One candidate at a time, r2SCAN calculations in VASP 6.6.1 give the defect formation energy of 13 tantalum vacancies in crystals that contain carbon, with the aim of reaching 1.238 eV within 0.100 eV. For each candidate, the outward shift of the neighbours is already known from earlier calculations and is given below.

```
candidate   crystal structure                                               defect  mean outward shift of neighbours (Å)
TiTa3Nb2C3                 Cm           Ta vacancy (site 3 of 3), cell of 26 atoms                                  0.09
ScTaC2                   Pmmn                         Ta vacancy, cell of 31 atoms                                  0.12
TaC                    P6_3mc           Ta vacancy (site 2 of 2), cell of 31 atoms                                  0.22
TaAlSiC                   R3m                         Ta vacancy, cell of 27 atoms                                  0.04
Ta3NbSiC3                Immm  Ta vacancy (next to 5 C and 1 Si), cell of 31 atoms                                 -0.44
ZrTaC2                   R-3m                         Ta vacancy, cell of 27 atoms                                  0.12
TaWMo2C4                 P3m1                         Ta vacancy, cell of 31 atoms                                  0.08
TiTaNb2C4                P2/m                         Ta vacancy, cell of 31 atoms                                  0.06
HfTaNbC3                 Imm2                         Ta vacancy, cell of 29 atoms                                  0.10
TiTa2NbC4                 R3m           Ta vacancy (site 2 of 2), cell of 31 atoms                                  0.05
Ta3NbC4                 P-6m2           Ta vacancy (site 2 of 2), cell of 31 atoms                                  0.06
TaMoC2                  P-6m2                         Ta vacancy, cell of 35 atoms                                  0.11
Ta3Nb2C5                 C2/m           Ta vacancy (site 2 of 2), cell of 29 atoms                                  0.05
```

In earlier results for tantalum vacancies in crystals that contain carbon, a higher defect formation energy is mostly found together with a larger outward shift of the neighbours. This helps in picking the next candidate.

The first result is that of the Ta vacancy in TiTa2NbC4: 4.199 eV. The result is too high. Turning to a smaller outward shift of the neighbours, the next candidate is the Ta vacancy in TaAlSiC (0.04 Å), which gives 3.063 eV. The result lies above the target. The next candidate therefore has a smaller outward shift of the neighbours: the Ta vacancy in Ta3NbSiC3, at -0.44 Å, which gives 1.283 eV. The search ends here, as this crystal is the one that was looked for.